### Biaxial strain in the (010) plane as a control on the volume per atom of ZrHfSn2Se8 (C2)

Our target is a volume per atom of 30.0 Å³ for ZrHfSn2Se8 (C2), within 0.1 Å³. We vary the biaxial strain in the (010) plane and calculate each setting with PBEsol in VASP. We restrict the search to -3, -2, -1 and 0 %, since these are the only settings at which a run is possible.

The first run, at 0 %, gives 30.3 Å³. The last value is too high, and stretching a crystal usually gives it more volume. So we step to −2 %, where the calculation returns 29.7 Å³. A straight line through the last two runs reaches the target at about −1.0 %. The nearest available setting is −1 %, which gives 30.0 Å³. This is within the tolerance, so the search stops here.

The table below lists every run described above, in the order in which we made them.

| strain (%) | volume per atom (Å³) |
|---|---|
| 0 | 30.3 |
| −2 | 29.7 |
| −1 | 30.0 |